Candidates from 8 crystals of space group R3m that contain oxygen are calculated one by one with TPSS in VASP until one has a band gap of 1.15 eV within 0.08 eV. Structural relaxation was carried out beforehand with r2SCAN. Each candidate's mean atomic mass, already known, is listed in the table.

| candidate | mean atomic mass (u) |
|---|---|
| ScGe3H3O6 | 27.8 |
| TiBiO3 | 61.0 |
| ScBiO3 | 60.4 |
| BiFeO3 | 62.6 |
| SrZrO2 | 52.7 |
| RuBiO3 | 71.6 |
| ScZn3InO6 | 41.1 |
| SrHfO2 | 74.5 |

Earlier results for crystals of space group R3m that contain oxygen show that those with a higher mean atomic mass mostly have a smaller band gap, which guides the choice.

SrZrO2 comes first and gives 0.36 eV.

This is too low, so a crystal with a lower mean atomic mass follows: ScZn3InO6 (41.1 u), which gives 1.15 eV.

It is thus the crystal sought, identified after two runs.